We sought, among 8 crystals of space group P6_3/mmc that contain nitrogen, a crystal with a maximum atomic spin moment of 2.283 μB to within 0.070 μB. Candidates were calculated one after another with PBEsol using Quantum ESPRESSO 7.5.

The following table gives the mean nearest-neighbour distance of the candidates, taken from earlier calculations.

| candidate | mean nearest-neighbour distance (Å) |
|---|---|
| Ti4CrN3 | 2.157 |
| Zr2VN | 2.417 |
| CrMo2N | 2.257 |
| MnBeN2 | 1.905 |
| MgVN2 | 2.056 |
| VBeN2 | 1.938 |
| Cr4AlN3 | 2.062 |
| Zr2CrN | 2.403 |

The choice of candidates was guided by earlier results for crystals of space group P6_3/mmc that contain nitrogen, in which a larger mean nearest-neighbour distance mostly goes with a larger maximum atomic spin moment.

1. The first candidate, VBeN2, gives a maximum atomic spin moment of 0.381 μB.
2. The value lies below the target. The next candidate, Zr2CrN, has a larger mean nearest-neighbour distance of 2.403 Å and gives 2.319 μB.

The result lies within the tolerance, and this crystal is therefore the one sought.